## MgSiO3 (R-3): setting the band gap by strain along [0001] under uniaxial stress

For MgSiO3 (R-3), we search for the strain along [0001] under uniaxial stress that gives a band gap of 6.06 eV, with a tolerance of 0.01 eV. The calculations use PBEsol in FLEUR. Calculations are limited to this set: -2, -1, 0, +1 and +2 %.

Starting at 0 %, we obtain 6.02 eV. The value is below the target, but from a single run we cannot tell the direction. A second run at +1 % gives 5.96 eV. Drawing a straight line through the last two results, the target lies near −0.7 %. The nearest available setting, −1 %, gives 6.06 eV. This value is close enough to the target, and we stop after three runs.

Below is the full list of runs, kept in the order in which they were made.

\begin{tabular}{lr}
\hline
strain (\%) & band gap (eV) \\
\hline
0 & 6.02 \\
1 & 5.96 \\
-1 & 6.06 \\
\hline
\end{tabular}